We want the strain along [0001] under uniaxial stress at which TiVCN (R3m) has a Fermi velocity of 4.31 ×10⁵ m/s, give or take 0.01 ×10⁵ m/s. To find it we run r2SCAN calculations with GPAW. Now, runs can be done at -1.2, 0, +1.2 and +2.4 %, but not at any other setting.

The first run is at +1.2 %, and it comes out at 4.26 ×10⁵ m/s.

That's below the target. Since one run can't tell us the direction, we add a run at 0 %, which gives 4.31 ×10⁵ m/s.

This lands close enough to 4.31 ×10⁵ m/s, so we are done after two runs.